# SiSn (rock salt): finding the share of Sn replaced by Ge that gives a chosen lattice parameter a

At which share of Sn replaced by Ge does the lattice parameter a of SiSn (rock salt) come to 5.2966 Å, within 0.0200 Å? I answered this with PET-OMAD-S calculations in UPET. Runs can be done at 0, 25, 50, 75 and 100 % and at no other setting.

My first run was at 0 %. It gave 5.5746 Å.

The first run, made at the limit of the available settings, produced a value that was too high. All remaining candidates therefore lay on one side of it, and of these I took 25 %, which gave 5.4904 Å.

Drawing a straight line through the last two results, I expected the target near 83 %. The closest setting I could use was 75 %, which gave 5.2915 Å.

Since this lies within the tolerance, no further runs were needed. The search took three runs in total.